The task: find which of 11 crystals of space group C2 reaches a minimum optical phonon frequency of 98 cm⁻¹, within 3 cm⁻¹, calculating one candidate at a time with PBE in the unnamed plane-wave code.

The bulk modulus of the candidates, taken from earlier calculations, is listed below.

\begin{tabular}{lr}
\hline
candidate & bulk modulus (GPa) \\
\hline
ScInSi2O7 & 153.2 \\
ScAlSi2O7 & 165.7 \\
Ga3In2N5 & 149.1 \\
Al2AsP & 74.7 \\
ZnHg2Se3 & 14.8 \\
ScInN2 & 177.5 \\
YScTa2O8 & 154.2 \\
Hf2GeO6 & 8.7 \\
Si2GeO6 & 37.0 \\
MgHfSi2O7 & 141.4 \\
ScGaSi2O7 & 160.5 \\
\hline
\end{tabular}

Earlier results for crystals of space group C2 show that those with a higher bulk modulus mostly have a higher minimum optical phonon frequency. This guides the choice.

First comes ScInSi2O7, which gives 125 cm⁻¹. This is above the target. A candidate with a lower bulk modulus should help, and Al2AsP has one, at 74.7 GPa. Its result is 98 cm⁻¹. The search ends with Al2AsP, at 98 cm⁻¹, after two runs.